### Search over pressure for a target minimum optical phonon frequency of H2C11OF4 (P-1)

Runs with r2SCAN+D3(BJ) in the unnamed code were carried out on H2C11OF4 (P-1) to find the pressure that gives a minimum optical phonon frequency of 57 cm⁻¹, within 1 cm⁻¹. The choice of setting is confined to 0, 2, 4 and 6 GPa, as runs cannot be performed anywhere else.

A first run was made at 0 GPa, giving 35 cm⁻¹. The first run used an extreme setting and gave too low a value. The search can therefore proceed in one direction only, and 4 GPa is selected next. The result is 54 cm⁻¹. The next run was made further along, at 6 GPa, because the last step had not gone far enough. It gave 61 cm⁻¹. Neither 4 GPa nor 6 GPa gives a result within the tolerance, although the target of 57 cm⁻¹ lies between their results and no setting exists between them. The setting 4 GPa comes closest, with 54 cm⁻¹. A linear estimate puts the target at about 4.9 GPa.